### Adjusting share of Si replaced by Sn to reach a chosen volume per atom in Si3GeO8 (Immm)

Using VASP 6.6.1 with PBE, the search determines the share of Si replaced by Sn at which the volume per atom of Si3GeO8 (Immm) equals 10.8 Å³, within a tolerance of 0.2 Å³. Calculations are limited to a fixed set of settings, namely 0, 33.3, 66.7 and 100 %.

The search begins at 33.3 %, where the calculation gives 9.6 Å³.

This is too low, and a single run does not show which way the setting should move, so a second run follows at 66.7 %. It gives 10.8 Å³. With this, the target of 10.8 Å³ is met within the tolerance, and no further runs are needed.